**SiGeSn2 (R3m): density against biaxial strain in the (0001) plane**

At which biaxial strain in the (0001) plane does the density of SiGeSn2 (R3m) reach 4.62 g/cm³, within 0.02 g/cm³? Calculations with PBE in Quantum ESPRESSO answer this. Runs are possible only at 0, +1.2, +2.4 and +3.6 %.

At 0 %, the first run gives 4.84 g/cm³. The value so far is too high. We know that stretching a crystal usually lowers its density. So the next setting is +2.4 %. It gives 4.67 g/cm³.

The last two runs give a straight line. It reaches the target at about +3.1 %. We run at +3.6 %, the nearest setting, and get 4.59 g/cm³. The target 4.62 g/cm³ lies between the results for +2.4 % and +3.6 %. Neither result is within the tolerance. The closest is +3.6 %, with 4.59 g/cm³. A straight line between the two results reaches the target at about +3.1 %.